**Finding the biaxial strain in the (0001) plane that gives Na2LiF3 (P-3m1) a target band gap**

The aim of this search is to find the biaxial strain in the (0001) plane at which the band gap of Na2LiF3 (P-3m1) reaches 6.496 eV, within 0.020 eV. Each run is a PBE calculation in Elk 10.4.9. No run can be made at settings other than -2, -1, 0, +1 and +2 %.

The search starts at +2 %, where the result is 6.400 eV.
Because the first run was made at an extreme setting and came out too low, every remaining choice lies on one side of it. The workflow therefore moves to 0 %, and this run returns 6.593 eV.
From the last two runs, a linear estimate puts the target at about +1.0 %. The run is made at +1 %, the nearest available setting, and gives 6.496 eV.
This result is within the tolerance, so the search ends here.